The task is to find which of 12 point defects in crystals that contain aluminium has a maximum gap near the Fermi level of 0.71 eV, within 0.10 eV. The maximum gap near the Fermi level is calculated for one candidate at a time with LDA in VASP.

Earlier calculations provide the distance to the site's neighbours for every candidate, as given in the following table.

| candidate | crystal structure | defect | mean distance to neighbours (Å) |
|---|---|---|---|
| AlInAsP | R3m | Si-doped, cell of 28 atoms | 2.33 |
| Al2CdS4 | I-4 | Mg-doped, cell of 35 atoms | 2.41 |
| Al4InSbAs4 | Imm2 | Si-doped, cell of 30 atoms | 2.51 |
| GaAlN2 | P3m1 | Si-doped, cell of 36 atoms | 1.77 |
| AlIn3O6 | R3 | Cd-doped, cell of 40 atoms | 2.25 |
| Sc3AlInN5 | R3m | Hg-doped, cell of 40 atoms | 2.30 |
| Al6As5P | Cm | Sn-doped, cell of 24 atoms | 2.58 |
| Al2GaN3 | P3m1 | 25% Sc | 2.02 |
| YScAl2N4 | P2/m | Si-doped, cell of 32 atoms | 2.05 |
| Al2Ga2InP5 | Imm2 | 10% Si | 2.28 |
| InAlSb2 | R3m | Cd-doped, cell of 28 atoms | 2.76 |
| AlN | wurtzite | C-doped, cell of 36 atoms | 1.94 |

Among point defects in crystals that contain aluminium, a larger distance to the site's neighbours has in earlier results mostly gone with a smaller maximum gap near the Fermi level, and the selection is made accordingly.

The search began with Al2GaN3 with 25% Sc. Its maximum gap near the Fermi level came out as 2.67 eV. The result exceeds the target. The next candidate is therefore Si-doped Al4InSbAs4, whose distance to the site's neighbours is larger at 2.51 Å. Its result was 0.66 eV. The result matches the target of 0.71 eV, so this is the crystal that was looked for. The search took two runs.